This search concerned the biaxial strain in the (001) plane needed for TiNbO4 (I-4m2) to reach a volume per atom of 12.536 Å³, within 0.007 Å³. The volume per atom was calculated with PBE, using Quantum ESPRESSO. The calculations were restricted to the settings -0.8, 0, +0.8 and +1.6 %, and no other values were accessible.

The search began at 0 %, which gave 12.570 Å³.
At this stage the result was too high. It is known that stretching a crystal usually gives it more volume, so the search moved to -0.8 %. There the value was 12.536 Å³.
The result lay within the tolerance of the target, so the search for 12.536 Å³ was complete after two runs.